This section finds the strain along [010] under uniaxial stress that gives TaSbO5 (Amm2) an effective hole mass of 1.99 mₑ. The tolerance is 0.01 mₑ. PBEsol calculations in VASP 6.6.1 are used. Calculations can be done at -2.4, -1.6, -0.8 and 0 % only.

We start at 0 %. The result is 1.94 mₑ.
The first run was at an end of the available range, and the result came out too low. This leaves settings on one side only. The next choice is -0.8 %, which gives 1.97 mₑ.
A linear estimate from the last two runs puts the target near -1.33 %. We run at -1.6 %, the closest setting, and get 2.00 mₑ.
This is within the tolerance, so the search ends.

Runs, in the order they were made:

| strain (%) | hole mass (mₑ) |
|---|---|
| 0 | 1.94 |
| -0.8 | 1.97 |
| -1.6 | 2.00 |